The question for this entry: at which biaxial strain in its plane does the maximum zone-centre phonon frequency without LO shift of PtSeS (single layer) reach 296.91 cm⁻¹, within 0.60 cm⁻¹? We answer it with GFN1-xTB calculations in tblite. Calculations can be done at -0.8, 0, +0.8 and +1.6 %, and at no other setting.

Our first setting is 0 %. It gives 298.06 cm⁻¹. That is too high, and a single run does not tell us which way to go, so we make a second run at -0.8 %. It gives 300.97 cm⁻¹. Wrong direction. So we turn around and try +1.6 %, which gives 291.74 cm⁻¹. The target lies between the results at 0 % and +1.6 %, so the next run is at +0.8 %, between the two. It gives 295.04 cm⁻¹. We stop here with no setting that works. The results for 0 % and +0.8 % lie on either side of 296.91 cm⁻¹, and these two settings are next to each other, so there is nothing in between to try. Neither is within the tolerance. The closest is 0 %, giving 298.06 cm⁻¹, and a straight line between the two results crosses the target at about +0.30 %.